Finding the biaxial strain in the (001) plane at which SiGe2SnO8 (Pm) reaches a set minimum direct gap

Problem: at which biaxial strain in the (001) plane does the minimum direct gap of SiGe2SnO8 (Pm) reach 1.707 eV, within 0.010 eV? Calculations with PBE in VASP answer this. The crystal structures were relaxed beforehand with another method, PBEsol. Results can be obtained for -1, -0.5, 0, +0.5 and +1 %, and for no other settings.

At 0 %, the first run gives 1.768 eV. Too high so far. A second run at +0.5 %, needed to see the direction, gives 1.701 eV. Since this lies within the tolerance of the target value, no further runs are needed. Between the runs, an interpolation gives about +0.455 % for exactly 1.707 eV.